We look for the pressure at which AlGa2InO6 (R3) has a band gap of 2.78 eV. A result within 0.01 eV of this counts as a match. All runs use PBEsol in VASP. Before we look for an answer, keep in mind that calculations can only be run at a fixed set of settings, namely 0, 2, 4 and 6 GPa.

Our first calculation is at 2 GPa, and the result is 2.70 eV. The value is below the target. With only one result, we do not yet know which direction raises it, so we try 0 GPa next and get 2.62 eV.

A linear estimate from the last two runs puts the target at about 4.0 GPa. The nearest setting we can use is 4 GPa, which gives 2.78 eV. This is close enough to the target of 2.78 eV, so the search ends after three runs.

To keep track of the steps, all runs are collected here in the order they were carried out.

<table>
<tr><th>pressure (GPa)</th><th>band gap (eV)</th></tr>
<tr><td>2</td><td>2.70</td></tr>
<tr><td>0</td><td>2.62</td></tr>
<tr><td>4</td><td>2.78</td></tr>
</table>